For LaSc2S4I (P4/mmm), the strain along [100] under uniaxial stress is varied until the mean nearest-neighbour distance comes to 2.5757 Å within 0.0006 Å. Runs use UPET with PET-OMAD-S. Each run must use one of the following settings: -3, -2, -1 and 0 %.

The first run, at 0 %, gives 2.5876 Å. It is known that stretching a crystal usually moves its atoms apart. As the value so far is too high, −2 % is chosen next and yields 2.5792 Å. From a straight line through the last two results, the target lies near −2.8 %. At −3 %, the closest available setting, the result is 2.5757 Å. That is close enough to 2.5757 Å, and no further runs are made.